For NiPt (R-3m), the biaxial strain in the (0001) plane is sought at which the mean nearest-neighbour distance comes to 2.615 Å, with a tolerance of 0.001 Å. The runs are SevenNet-0 calculations performed in SevenNet. Within the present scheme, calculations are possible exclusively at -1, 0, +1 and +2 %.

At 0 %, the first calculation yields 2.628 Å.

This exceeds the target. To establish which way the value changes, a second run is made at +1 %, with the result 2.620 Å.

Linear estimation from the last two results places the target near +1.6 %. The closest setting available is +2 %, where the value is 2.613 Å.

The search ends without a suitable setting. Although 2.615 Å lies between the results for the adjacent settings +1 % and +2 %, both fall outside the tolerance. The nearer result is that for +2 %, 2.613 Å, and a straight line between the two reaches the target at about +1.7 %.